The task is to find a crystal among 9 crystals that contain zirconium whose formation energy is -0.92 eV/atom. A deviation of 0.08 eV/atom is allowed. We calculate one candidate after another with PBEsol in VASP 6.6.1.

For each candidate, the mean nearest-neighbour distance is already known from previous calculations. The table collects them.

| candidate | structure | mean nearest-neighbour distance (Å) |
|---|---|---|
| Zr3HfTi2N6 | Cm | 2.18 |
| ZrZnO3 | I4/mcm | 2.10 |
| ZrPtRuSi2 | I-4m2 | 2.47 |
| Zr4Ge3Sn | P3m1 | 2.69 |
| ZrHfN2 | P4/mmm | 2.26 |
| Zr4Ni4Si3Ge | Pm | 2.47 |
| ZrGe3O8 | Pmmm | 1.91 |
| Zr4Bi4C | I4/mmm | 2.68 |
| ZrCo6Si2Ge4 | P-6m2 | 2.40 |

Earlier results for crystals that contain zirconium show a trend. Those with a larger mean nearest-neighbour distance mostly have a higher formation energy. We use this to choose the next candidate. The first calculation is for Zr4Ge3Sn. It gives -0.14 eV/atom. The last result is too high. We therefore try Zr4Ni4Si3Ge, whose mean nearest-neighbour distance of 2.47 Å is smaller. This gives -0.95 eV/atom. This is the crystal we were looking for. The search stops here.